Biaxial strain in the (001) plane needed for a given volume per atom in LaS (rock salt)

The question here is at which biaxial strain in the (001) plane the volume per atom of LaS (rock salt) reaches 25.8 Å³, within 0.1 Å³. It is answered with PBE calculations in VASP 6.6.1. Calculations for this entry are available only at -1, 0, +1 and +2 %.

At 0 %, the starting point, the calculation yields 25.4 Å³. So far the result is too low. It is known that stretching a crystal usually gives it more volume, so +1 % is the natural next step, and it gives 25.8 Å³. With this the result falls inside the tolerance, so no further runs are needed.